For Al6C3N2 (R-3m), the pressure is varied until the density equals 3.13 g/cm³ within 0.01 g/cm³. Each run uses MACE-MPA-0 in MACE 0.3.16. For this search, runs are limited to 0, 3, 6 and 12 GPa.

The search starts at 0 GPa, which gives 2.96 g/cm³. The current value is too low. Since pressure raises the density, the next run moves to 6 GPa, which gives 3.05 g/cm³. A straight line through the last two runs reaches the target at about 11.3 GPa. The nearest available setting is 12 GPa, which gives 3.13 g/cm³. This is within the tolerance of the target, and the search stops after three runs.

The following table records each run in the sequence in which it was performed.

| pressure (GPa) | density (g/cm³) |
|---|---|
| 0 | 2.96 |
| 6 | 3.05 |
| 12 | 3.13 |